**Screening of crystals that contain silver for a chosen value of the formation energy**

Using GPAW 26.7.0 at the PBE level, I search 15 crystals that contain silver for a formation energy of -1.713 eV/atom, with a tolerance of 0.080 eV/atom, calculating one candidate at a time.

Below, the candidates are listed with their mean atomic mass, which is already known.

```
candidate,structure,mean atomic mass (u)
InAgSO,P3m1,67.7
Ag2Pb,P6/mmm,141.0
CoAgRu2,P6/mmm,92.2
KIn2AgSe2,P-3m1,89.1
Ag3Sn,Pmmn,110.6
YAg2,I4/mmm,101.5
SrAg2As2,I4/mmm,90.6
AgSbTeSe,P3m1,109.1
Sc2AlAg5,R-3m,82.0
In2Ag,R3m,112.5
Al2NiAg,C2/m,55.1
Ni3CuAg2,P3m1,75.9
YInAg,I4mm,103.9
Ag2Sn3,P-3m1,114.4
AgSiF6,P-1,31.2
```

For crystals that contain silver, earlier results indicate that the formation energy is mostly higher where the mean atomic mass is higher. This guides my choice.

1. For the first candidate, In2Ag, the calculation gives 0.031 eV/atom.
2. Too high. A crystal with a lower mean atomic mass comes next, namely Al2NiAg at 55.1 u, which gives -0.198 eV/atom.
3. The value lies above the target, so I select AgSiF6, with a lower mean atomic mass of 31.2 u. I find -2.283 eV/atom.

For a target of -1.713 eV/atom, the results so far narrow the expected mean atomic mass to the interval from 31.2 u to 55.1 u. None of the untried candidates lies within this interval, and the search therefore ends without a hit. The best result, obtained for AgSiF6, was -2.283 eV/atom.